We search for the pressure that brings the volume per atom of Pd6Si2Ge (P-6) to 14.3 Å³. The tolerance is 0.1 Å³. All runs use PW91 in VASP. The runs are limited to 0, 3, 6 and 9 GPa.

We start at 3 GPa. The result is 14.6 Å³. The current value is too high. The next setting follows from physics, because pressure lowers the volume per atom. We choose 9 GPa. It yields 14.1 Å³.

The last two runs, joined by a straight line, hit the target near 6.6 GPa. The closest available setting is 6 GPa, which gives 14.3 Å³. The result lies within the tolerance. No further runs are needed.

The following table collects every run, in order of execution.

```
pressure (GPa),volume per atom (Å³)
3,14.6
9,14.1
6,14.3
```